# Biaxial strain in the (10-10) plane needed to reach a target density for Rh3Si2 (P-3m1)

For Rh3Si2 (P-3m1), runs with MACE-MPA-0 in MACE 0.3.16 search for the biaxial strain in the (10-10) plane that brings the density to 8.87 g/cm³, within 0.03 g/cm³. Runs are possible only at -3, -1.5, 0, +1.5 and +3 %.

With +1.5 % as the starting point, the value is 8.45 g/cm³.

The value so far is too low. Since stretching a crystal usually lowers its density, the next run moves to -1.5 %, which gives 8.72 g/cm³.

Drawing a straight line through the last two points puts the target near -3.2 %, so -3 % comes next and gives 8.85 g/cm³.

This falls within the tolerance, so the search for 8.87 g/cm³ ends with three runs.